# Setting the band gap of GaIn3S4 (Cm) by variation of biaxial strain in the (100) plane

Calculations with TASK, performed in VASP, were used to establish at which biaxial strain in the (100) plane the band gap of GaIn3S4 (Cm) came to 2.448 eV within a tolerance of 0.040 eV. Structural relaxation had been carried out separately, with r2SCAN+D3(BJ), prior to these calculations. No settings other than -2, 0, +1 and +2 % could be used for the runs.

The search began at 0 %, where the result was 2.026 eV.

The value was below the target. To establish the direction of change, a second run was made at −2 %, and it gave 2.426 eV.

As this was within the tolerance, the search stopped at that point.